### Setting biaxial strain in the (0001) plane to reach a chosen minimum direct gap in GaIn3Se2S2 (P3m1)

This brief records a search for the biaxial strain in the (0001) plane that brings the minimum direct gap of GaIn3Se2S2 (P3m1) to 0.45 eV, to within 0.03 eV, using PBE+D3 as implemented in CP2K. The crystal structures had been relaxed beforehand with PBE+D3(BJ). Only the settings -1.5, 0, +1.5 and +3 % are accessible to the calculations.

The first run, at +1.5 %, gives 0.35 eV. The first value lies below the target. To determine which way to proceed, a second calculation is made at −1.5 %, giving 0.75 eV. Between −1.5 % and +1.5 % the target must be crossed, and 0 % is therefore taken next. It returns 0.52 eV. Between 0 % and +1.5 %, two neighbouring settings, the result passes through the target of 0.45 eV. Neither setting, however, gives a value within the tolerance, so the search finds no match. The nearest value is 0.52 eV, obtained with 0 %. Interpolating linearly gives an estimate of about +0.6 % for the target.